Which of 11 crystals that contain aluminium has a formation energy of −0.97 eV/atom, to within 0.10 eV/atom? The formation energy is calculated for one candidate after another with SevenNet-0 in SevenNet. Listed here is mean nearest-neighbour distance for the candidates, as found in earlier calculations.

| candidate | structure | mean nearest-neighbour distance (Å) |
|---|---|---|
| TiAlO3 | R32 | 1.9488 |
| Nb6AlSb | F4_132 | 2.7115 |
| Al6Co2Ni | P-3m1 | 2.4212 |
| MgAlGaSe4 | I-4 | 2.4585 |
| MgAl3GaCdO8 | R3m | 1.9644 |
| LaAlO3 | Imma | 2.0300 |
| Al4Ni5Cu3 | P3m1 | 2.4480 |
| Al4Ni | R-3m | 2.6125 |
| AlIn2Sb3 | P3m1 | 2.7835 |
| ScAlCu2O4 | P312 | 1.8990 |
| TaNb2Al7Ni2 | Cm | 2.6434 |

Earlier results for crystals that contain aluminium show that those with a larger mean nearest-neighbour distance mostly have a higher formation energy. This guides the choice among the candidates. For the first candidate, TiAlO3, the formation energy comes out at −2.92 eV/atom. The value lies below the target. A candidate with a larger mean nearest-neighbour distance is needed. MgAlGaSe4, at 2.4585 Å, gives −0.90 eV/atom. Here the result is within the tolerance around the target −0.97 eV/atom, so this is the crystal sought.